A chosen formation energy sought among crystals that contain gold

Calculations with r2SCAN+D3(BJ) in the unnamed code were used to find, among 11 crystals that contain gold, one whose formation energy is -1.2364 eV/atom, within 0.0800 eV/atom. One candidate was calculated at a time. The candidates are listed below together with their mean atomic mass, known from before.

| candidate | structure | mean atomic mass (u) |
|---|---|---|
| AuBS2 | I-42d | 68 |
| ScAuF4 | Cmmm | 53 |
| ScGaAu2O4 | P-3m1 | 72 |
| CaCuAuSn2 | P2/m | 108 |
| Cu2AgAu | I4/mmm | 108 |
| GaAuO2 | P4/mmm | 75 |
| AlAuO2 | P4/mmm | 64 |
| LiZnAuSn | F-43m | 97 |
| InAuO2 | P4/mmm | 86 |
| Au5HI4 | I4/mmm | 149 |
| InCuAu2 | P-6m2 | 143 |

The candidates were chosen with the help of earlier results for crystals that contain gold, in which a higher mean atomic mass mostly goes together with a higher formation energy. The first candidate taken was LiZnAuSn, and its formation energy came out as -0.2406 eV/atom. Too high a result was obtained, and the next candidate, AlAuO2, was picked for its lower mean atomic mass of 64 u. Its result is -1.2163 eV/atom. The target of -1.2364 eV/atom is met within the tolerance, so this crystal is the one that was sought.